We searched 11 films that contain nitrogen for one with a minimum direct gap of 0.35 eV, to within 0.05 eV. Candidates were calculated one after the other with PBEsol in VASP.

The following table lists the mean nearest-neighbour distance of each candidate, taken from earlier calculations.

```
candidate        crystal structure                    film  mean nearest-neighbour distance (Å)
AlBAsN(11-20)                  R3m                   9.8 Å                                1.739
Sc3AlN4(010)                  C2/m                   4.6 Å                                2.014
Si15P2N18(0001)                  –   7 Å, P at the surface                                1.713
BN(11-20)                 wurtzite                   6.4 Å                                1.491
B2AsN(010)                    C2/m                   6.6 Å                                1.602
Mg2Be4P3N(010)                  Cm                   7.0 Å                                1.987
Ga2AsN(11-20)                    –  7 Å, As at the surface                                2.031
ScGaN2(11-20)                 R-3m                   7.8 Å                                2.064
Ta3N5(001)                    Cmcm                   5.1 Å                                1.930
CdSiN2(11-20)                  R3m                   6.3 Å                                1.810
YN(001)                  rock salt                   4.9 Å                                2.247
```

Among films that contain nitrogen, a larger mean nearest-neighbour distance mostly goes with a smaller minimum direct gap, according to earlier results. This guides which candidate to try next.

Starting with B2AsN(010), we obtain a minimum direct gap of 0.42 eV.

Too high a value calls for a larger mean nearest-neighbour distance. The next candidate is Si15P2N18(0001), at 1.713 Å, and it gives 1.71 eV.

Here the rule of thumb does not hold: Si15P2N18(0001) moves the result away from the target. Other factors besides the mean nearest-neighbour distance evidently matter, and the search continues. Since the result is too high, we moved to a larger mean nearest-neighbour distance and calculated Sc3AlN4(010) (2.014 Å), obtaining 0.36 eV.

This crystal therefore meets the requirement, and no further candidates need to be calculated.